For TiN (WC type), the question was which share of Ti replaced by Hf would bring the volume per atom to 12.0 Å³, within 0.1 Å³. Runs with SevenNet-0 in SevenNet were made to settle it. Only 0, 33.3, 66.7 and 100 % were open to calculation, so the answer had to be chosen from among these values.

A first run was made at 0 %. It gave 9.9 Å³. With the first run at the end of the available range and its result too low, every remaining candidate lay on one side. We took 33.3 % next and obtained 10.6 Å³. A straight line through the last two runs reached the target at about 100 %. The nearest available setting was 100 %, which gave 12.0 Å³. This fell within the tolerance, so the search was complete after three runs.